# Finding a crystal with a given substitution energy among point defects in crystals that contain vanadium

The question is which of 9 point defects in crystals that contain vanadium has a substitution energy of -5.588 eV within 0.090 eV. To answer it, we calculate the substitution energy with r2SCAN+rVV10 in the unnamed plane-wave code, taking the candidates one by one. The table below gives the change in volume per atom of every candidate, taken from earlier calculations.

```
candidate  crystal structure                      defect  change in volume (%)
VO2                 P4_2/mnm  Sn-doped, cell of 24 atoms                  3.19
Ti3VAl2C2               P3m1  Mn-doped, cell of 32 atoms                 -0.80
VRu                CsCl type  Mo-doped, cell of 32 atoms                  1.03
TaV2             cubic Laves  Sc-doped, cell of 24 atoms                  1.21
CaV2O5                  Pmmn   S-doped, cell of 32 atoms                  3.62
BiVO4                 I4_1/a  Hf-doped, cell of 24 atoms                 -4.91
VMoN2               P6_3/mmc   W-doped, cell of 32 atoms                  1.14
VPt3                  I4/mmm  Au-doped, cell of 32 atoms                  0.47
V2Se                  P4/nmm  Te-doped, cell of 24 atoms                  2.61
```

For point defects in crystals that contain vanadium, earlier results suggest that the change in volume per atom and the substitution energy tend to rise together: a larger change in volume per atom mostly comes with a higher substitution energy. This helps us choose among the candidates.

Our first choice is Mo-doped VRu, for which we obtain 0.976 eV. As the last result is too high, we pick Hf-doped BiVO4, whose change in volume per atom of -4.91 % is smaller, and find -5.591 eV. The result lies close enough to the target of -5.588 eV, and this crystal is therefore the one sought.